Among 14 crystals of space group R-3m, which one has a Fermi velocity of 3.1 ×10⁵ m/s, to within 0.3 ×10⁵ m/s? Each candidate is calculated in turn with rev-vdW-DF2, using VASP 6.6.1. For every candidate, the mean atomic mass is already known and is given in the following table.

| candidate | mean atomic mass (u) |
|---|---|
| Cd2TeSe | 108 |
| PdTe | 117 |
| InCd | 114 |
| SnTe2 | 125 |
| GeSe2 | 77 |
| AlSb | 74 |
| Sr2N | 63 |
| NbS2 | 52 |
| TaSe2 | 113 |
| TiS2 | 37 |
| VS2 | 38 |
| TaS2 | 82 |
| HfTe2 | 145 |
| Ca2N | 31 |

For crystals of space group R-3m, previous calculations suggest that the mean atomic mass and the Fermi velocity tend to rise together. We choose the next candidate on that basis. We start with GeSe2. Its Fermi velocity is calculated to be 3.5 ×10⁵ m/s. Too high. A lower mean atomic mass should help, so Sr2N is next, with a mean atomic mass of 63 u. It gives 4.5 ×10⁵ m/s. Against expectation, the result for Sr2N is further from the target. This shows that the mean atomic mass alone does not determine the outcome. We continue the search. Since the value is too high, we try NbS2, whose mean atomic mass is lower at 52 u. The result is 4.4 ×10⁵ m/s. The value lies above the target, and the next choice is therefore VS2, with a lower mean atomic mass of 38 u. Its result is 3.1 ×10⁵ m/s. This crystal meets the requirement, so no further candidates need to be checked.